# Pressure as a control parameter for the Fermi velocity of I (I4/mmm)

At which pressure does I (I4/mmm) reach a Fermi velocity of 12.72 ×10⁵ m/s, within 0.04 ×10⁵ m/s? We determine this by rev-vdW-DF2 calculations with VASP. The runs can only be carried out at the following settings: 0, 2, 4 and 6 GPa.

We begin with 0 GPa, which yields 12.07 ×10⁵ m/s.

The first run used a setting at one end of the available range, and its result came out too low. Only settings on one side are left to try, so the next run uses 2 GPa. It gives 12.38 ×10⁵ m/s.

Drawing a straight line through the last two results, we expect the target near 4.2 GPa. The closest setting we can use is 4 GPa. It gives 12.60 ×10⁵ m/s.

From a linear estimate through the two most recent runs, the target should lie at about 5.1 GPa. The next run is at 6 GPa, the nearest available setting, and gives 12.81 ×10⁵ m/s.

The search ends without a match. The settings 4 GPa and 6 GPa are neighbours, and the target of 12.72 ×10⁵ m/s lies between their results, but neither result is within the tolerance. The closer of the two is 6 GPa, with 12.81 ×10⁵ m/s. A straight line between the two results reaches the target at about 5.1 GPa.